Search over share of Ge replaced by Bi for a given lattice parameter b of HfGe2 (Cmcm)

Using GPAW with PBEsol, a series of runs is made to locate the share of Ge replaced by Bi at which the lattice parameter b of HfGe2 (Cmcm) matches 14.76 Å to within 0.04 Å. Runs may be carried out at 0, 5, 12.5 and 25 %, and at no other settings.

A first calculation at 25 % returns 15.98 Å. The first run was made at one end of the range of settings, and its value came out too high. Only settings on one side of it therefore remain, so 5 % was run next, giving 14.84 Å. The change was in the right direction but too small. A run further along, at 0 %, gives 14.74 Å. The result is within tolerance, which concludes the search. If the runs are interpolated, 14.76 Å itself would be reached at about 1.00 %.